This search looks for the biaxial strain in the (001) plane that brings the volume per atom of TiTaVC3 (I4mm) to 10.3 Å³ within 0.1 Å³. All runs use PBEsol in GPAW. We can run the calculations at -1.6, -0.8, 0, +0.8 and +1.6 %, and at no other settings.

The first run, at 0 %, gives 10.0 Å³. Our value at this stage is too low, and stretching a crystal usually gives it more volume. The next setting is therefore +0.8 %, with a result of 10.1 Å³. The linear estimate through the last two points is about +2.40 %. At +1.6 %, the nearest setting available, the result is 10.3 Å³. Here the result falls within the tolerance around the target 10.3 Å³, and the search ends.